PBEsol calculations in Quantum ESPRESSO 7.5, one candidate at a time, are used to find which of 12 crystals that contain barium has an elastic constant C12 of 32.51 GPa to within 3.00 GPa.

The candidates and their formation energies, as found in earlier calculations, are as follows.

```
candidate  structure  formation energy (eV/atom)
Ba2MgWSe6      Fm-3m                      -1.032
BaGaSnH         P3m1                      -0.570
BaCa2F6        P-3m1                      -3.890
Ba2ZnN2       I4/mmm                      -0.534
Ba2SbCl         R-3m                      -1.633
BaAlSiH         P3m1                      -0.480
BaHf2PbO6     P4/mmm                      -3.043
Ba2PI           R-3m                      -1.533
BaSrF4        P4/mmm                      -3.912
BaCaNb2O6      Fm-3m                      -2.894
BaTaSbO6        P312                      -2.467
BaO2          I4/mmm                      -1.964
```

Among crystals that contain barium, a higher formation energy has mostly gone with a lower elastic constant C12 in earlier results. The search uses this to pick candidates. BaO2 is calculated first and gives 71.64 GPa. To bring the value down, Ba2ZnN2 is chosen for its higher formation energy (-0.534 eV/atom). Result: 33.31 GPa. The result is close enough to 32.51 GPa, and the search ends with this crystal.